The target is a transverse strain of -0.12 % ± 0.02 % for Hf4SiGeSn2O16 (Pmmm). The strain along [010] under uniaxial stress is varied, and each setting is evaluated with PBE in GPAW. The runs are restricted to the settings -1, -0.5, +0.5 and +1 %.

At -1 %, the first calculation yielded 0.19 %. As the result is too high and a crystal that is stretched in one direction usually shrinks across it, the search was moved accordingly. With -0.5 %, 0.09 % was obtained. From a straight line through the last two points, the target is expected at approximately +0.55 %, so the nearest available setting, +0.5 %, was used next, giving -0.09 %. The last step went in the right direction but not far enough, so the next run was made further on, at +1 %. It gave -0.17 %. It was found that -0.12 % falls between the results for +0.5 % and +1 %, which are neighbouring settings, while neither result is within the tolerance. The search was therefore ended without a match. +0.5 % is the closest, at -0.09 %. A linear estimate places the target at about +0.69 %.